A search over thickness of a film with (11-20) faces for a given band gap in BN (wurtzite)

To see at which thickness of a film with (11-20) faces BN (wurtzite) attains a band gap of 4.032 eV, within 0.002 eV, we run a sequence of calculations with PBE in the unnamed plane-wave code. The calculations are limited to a fixed set of settings, namely 5.1, 7.7, 10.2 and 12.8 Å, and no values in between are available.

At 7.7 Å, the starting point, the result is 3.971 eV.

The result lies below the target, and one run alone does not tell us the direction. At 12.8 Å we get 4.032 eV.

That meets the tolerance, and we can stop after two runs.